**A search among crystals that contain vanadium for a wanted value of effective electron mass**

The aim was to find, among 9 crystals that contain vanadium, a crystal whose effective electron mass is 2.3 mₑ to within 0.1 mₑ. Each candidate was calculated separately using PBEsol in VASP. The band gap of each candidate is known from earlier calculations and is listed below.

| candidate | band gap (eV) |
|---|---|
| V2Si2O7 (Fd-3m) | 0.578 |
| VPO5 (C2/c) | 1.274 |
| VAgO3 (R-3) | 1.301 |
| V2GaBiO8 (P-1) | 1.701 |
| VFeSb (half-Heusler) | 0.319 |
| YV2AlO8 (I-4) | 2.048 |
| TaVP2O10 (Amm2) | 1.853 |
| K2TaVO6 (Amm2) | 1.928 |
| Sr2VInO6 (Fm-3m) | 1.651 |

Earlier results for crystals that contain vanadium show that those with a larger band gap mostly also have a larger effective electron mass, and this is used to guide the choice of candidates. For the first candidate, YV2AlO8, the effective electron mass comes out as 3.1 mₑ. That is too high, so the next candidate should have a smaller band gap: Sr2VInO6, at 1.651 eV. It gave 2.1 mₑ. A linear estimate from the last two points places the target near a band gap of 1.730 eV. The closest remaining candidate is V2GaBiO8, at 1.701 eV, which yielded 2.1 mₑ. The value is too low. Moving to a larger band gap, the next candidate was TaVP2O10, with 1.853 eV, and it gave 2.3 mₑ. This is the crystal in question, and the search ends after four runs.